At which strain along [110] under uniaxial stress does the density of HfRuPb2O6 (Fm-3m) reach 10.110 g/cm³, within 0.004 g/cm³? We answered this with calculations using PBEsol in VASP. Calculations are available only at 0, +0.75, +1.5 and +2.25 %, so the answer is limited to these settings.

At 0 %, the starting point, the result is 10.159 g/cm³. It is known that stretching a crystal usually lowers its density. As the value so far is too high, the search turned to +1.5 %, where the result was 10.109 g/cm³. That is close enough to the target, 10.110 g/cm³, and the search stops here after two runs. By interpolation between the runs, 10.110 g/cm³ itself corresponds to about +1.470 %.